## Finding a target maximum zone-centre phonon frequency without LO shift among crystals that contain niobium

Starting from 14 crystals that contain niobium, candidates were calculated one by one with PBE in the unnamed code to find one with a maximum zone-centre phonon frequency without LO shift of 374 cm⁻¹, within 30 cm⁻¹.

The table below lists the volume per atom of the candidates, taken from earlier calculations.

| candidate | volume per atom (Å³) |
|---|---|
| NbWO4 (Cmmm) | 11.6 |
| LiNbO3 (R3c) | 10.9 |
| TaNb (Cmmm) | 18.2 |
| Nb3Au (Pm-3n) | 17.9 |
| NbVN2 (P6_3/mmc) | 9.8 |
| Nb2S5 (P2/m) | 25.3 |
| NbSiO4 (Cmmm) | 9.9 |
| Nb2AsP (Imm2) | 16.9 |
| Cs4NbBiBr12 (R-3m) | 41.7 |
| Nb2CN (Pmm2) | 11.2 |
| TaNbAg2O6 (P4/m) | 12.5 |
| TiNbPb2O6 (P4/mmm) | 13.1 |
| Ba2ZrNbO6 (Fm-3m) | 14.5 |
| Nb2Se5 (C2/m) | 35.4 |

In earlier results for crystals that contain niobium, those with a larger volume per atom mostly had a lower maximum zone-centre phonon frequency without LO shift, and this trend guided the search. The search began with TaNb, whose maximum zone-centre phonon frequency without LO shift came out as 162 cm⁻¹. Since the value was too low, NbVN2 was calculated next, as its volume per atom of 9.8 Å³ was smaller. The result was 620 cm⁻¹. A straight line through the last two results put the target at a volume per atom of about 14.3 Å³. Of the crystals left, Ba2ZrNbO6 came nearest (14.5 Å³), and it gave 719 cm⁻¹. For Ba2ZrNbO6, the value moved the wrong way despite the rule of thumb, which showed that the volume per atom was not the only factor. The search was continued. Since the value was too high, Nb3Au was calculated next, as its volume per atom of 17.9 Å³ was larger. The result was 215 cm⁻¹. From the last two results, a straight line pointed to a volume per atom of about 16.8 Å³. The remaining crystal closest to this was Nb2AsP, with 16.9 Å³. Its result was 366 cm⁻¹. This crystal met the target of 374 cm⁻¹ and was therefore the one sought.